## Matching a prescribed effective hole mass within a set of crystals that contain selenium

Using the unnamed code with r2SCAN, effective hole mass is calculated candidate by candidate to find which of 14 crystals that contain selenium reaches 0.544 mₑ within 0.020 mₑ. Earlier calculations give the band gap of each candidate, as listed below.

```
candidate      structure  band gap (eV)
Mg2Cd2HgTeSe4         C2          1.412
Ge4Se7S               C2          2.049
Al4SeC2S             I-4          1.874
Ga2AgAsSe2         I-4m2          0.353
MgZn3Te2Se2           C2          1.986
Zn3CdSeS3           P3m1          1.883
TaCu3SeS3            R3m          1.990
HfTiSe4             P2_1          0.315
NaLiGa2Se4        C222_1          2.428
Zn5Te4Se             R3m          1.178
Mg3Cd3SeS5          P3m1          1.739
Cd5Se4S             Imm2          1.088
Mg2SeS               R3m          3.457
Tl4SeS3             Fmm2          0.687
```

For crystals that contain selenium, earlier results show that a larger band gap mostly goes with a larger effective hole mass. This trend guides the choice of the next candidate.

We begin with Zn5Te4Se, obtaining 0.245 mₑ. Since the value is too low, NaLiGa2Se4 is tried next, having a larger band gap of 2.428 eV. It yields 0.653 mₑ. A straight line through the last two results puts the target at a band gap of about 2.094 eV. Closest among those left is Ge4Se7S (2.049 eV), which gives 0.535 mₑ. The result matches the target of 0.544 mₑ, so this crystal is the one sought.